**Finding the biaxial strain in the (100) plane that gives GaInS3 (C2/m) the in-plane stress I want**

Which biaxial strain in the (100) plane brings the in-plane stress of GaInS3 (C2/m) to -0.5 GPa, within 0.1 GPa, can be answered with PET-OMat-S calculations in UPET 0.3.1, and that is what was done here. We can run the calculation at -2, -1, +1 and +2 % and at no other setting.

The search begins at -2 %, which gives -1.2 GPa.
Because more stretching needs more tensile stress, a result that is too low points toward +1 %. Running that setting gives 0.7 GPa.
Drawing a straight line through the two most recent points puts the target near -0.9 %, so the next run is at -1 %, the closest setting available, and it yields -0.5 GPa.
The result is within the tolerance, which ends the search after three runs.